A screen of crystals of space group R-3m by formation energy

Which of 12 crystals of space group R-3m has a formation energy of -1.922 eV/atom, within 0.080 eV/atom? This is answered by calculating the formation energy of one candidate at a time, with PBEsol in SIESTA. Listed below is the mean nearest-neighbour distance for each candidate, known from calculations carried out earlier.

| candidate | mean nearest-neighbour distance (Å) |
|---|---|
| Cd7Se5S2 | 2.782 |
| HfTiN2 | 2.174 |
| NiCu4 | 2.485 |
| Hf5CN4 | 2.252 |
| GeSb2Te4 | 3.011 |
| TiGe | 2.735 |
| K4HgP2 | 2.886 |
| Ca2PBr | 2.892 |
| CoPdO2 | 1.913 |
| Zr2Mo2C3N | 2.216 |
| AlCoNi2 | 2.467 |
| MgTi | 2.895 |

The choice of candidates is guided by earlier results for crystals of space group R-3m. In these, a larger mean nearest-neighbour distance has mostly come with a higher formation energy.

MgTi is calculated first, with a result of 0.208 eV/atom.

That is above the target. The next candidate therefore has a smaller mean nearest-neighbour distance: HfTiN2, at 2.174 Å, which gives -2.146 eV/atom.

A linear estimate from the last two results places the target near a mean nearest-neighbour distance of 2.243 Å. The closest remaining candidate is Hf5CN4, at 2.252 Å. It gives -1.978 eV/atom.

The search stops here, since this crystal is the one that was looked for.